The thickness of a film with (010) faces required for a chosen mean nearest-neighbour distance in Nb3CN2 (Amm2)

The mean nearest-neighbour distance of Nb3CN2 (Amm2) depends on the thickness of a film with (010) faces. We seek the setting that gives 2.055 Å, within 0.002 Å, using calculations with PBEsol in SIESTA. Calculations are available only at the following settings: 4.6, 9.1, 13.7 and 18.3 Å.

At 13.7 Å, the initial run gives 2.066 Å.

Because the value is too high and its dependence on the setting is not yet known, a second run follows at 9.1 Å. It gives 2.055 Å. The result is within the tolerance, so the target of 2.055 Å is met and no further runs are needed.